# Screening of films with (001) faces that contain silicon for a given work function

This search looks for a work function of 4.17 eV, within 0.06 eV, among 11 films with (001) faces that contain silicon. Each candidate is calculated in turn with r2SCAN in the unnamed code.

The table gives the mean nearest-neighbour distance of the candidates, taken from earlier calculations.

```json
[
  {"candidate": "NiPdSiGe(001)", "crystal structure": "P2_1", "film": "11.1 Å", "mean nearest-neighbour distance (Å)": 2.3693},
  {"candidate": "AlPd4Si3(001)", "crystal structure": "–", "film": "12 Å, Al at the surface", "mean nearest-neighbour distance (Å)": 2.4243},
  {"candidate": "Ti3V2Si10(001)", "crystal structure": "–", "film": "11 Å, V at the surface", "mean nearest-neighbour distance (Å)": 2.4639},
  {"candidate": "ZrHfSi2(001)", "crystal structure": "–", "film": "12 Å, Zr at the surface", "mean nearest-neighbour distance (Å)": 2.5452},
  {"candidate": "Y4Ni3Si(001)", "crystal structure": "–", "film": "11 Å, Si at the surface", "mean nearest-neighbour distance (Å)": 2.5993},
  {"candidate": "PdSi(001)", "crystal structure": "–", "film": "12 Å, Si at the surface", "mean nearest-neighbour distance (Å)": 2.4226},
  {"candidate": "TiSi(001)", "crystal structure": "Pnma", "film": "5.0 Å", "mean nearest-neighbour distance (Å)": 2.4581},
  {"candidate": "CoNiSi2(001)", "crystal structure": "P2_1", "film": "17.9 Å", "mean nearest-neighbour distance (Å)": 2.2976},
  {"candidate": "AlFe4Si2(001)", "crystal structure": "–", "film": "10 Å, Si at the surface", "mean nearest-neighbour distance (Å)": 2.4328},
  {"candidate": "CoNi2PtSi2Ge2(001)", "crystal structure": "–", "film": "9 Å, Pt at the surface", "mean nearest-neighbour distance (Å)": 2.3546},
  {"candidate": "Co2PtSi6(001)", "crystal structure": "Immm", "film": "11.5 Å", "mean nearest-neighbour distance (Å)": 2.2894}
]
```

Previous results on films with (001) faces that contain silicon indicate that the work function is mostly smaller where the mean nearest-neighbour distance is larger. The search relies on this trend.

1. We compute CoNiSi2(001) first and obtain 4.82 eV.
2. This exceeds the target. The next candidate has a larger mean nearest-neighbour distance. We choose AlPd4Si3(001), with 2.4243 Å, which yields 4.09 eV.
3. We draw a straight line through the last two results. It places the target near a mean nearest-neighbour distance of 2.4104 Å. The nearest remaining candidate, PdSi(001) at 2.4226 Å, gives 4.66 eV.

A total of three runs did not yield the wanted crystal. The search rule, together with these results, points to a mean nearest-neighbour distance between 2.4226 Å and 2.4243 Å. None of the untried candidates has a mean nearest-neighbour distance within these bounds. The result closest to the target was that of AlPd4Si3(001), at 4.09 eV.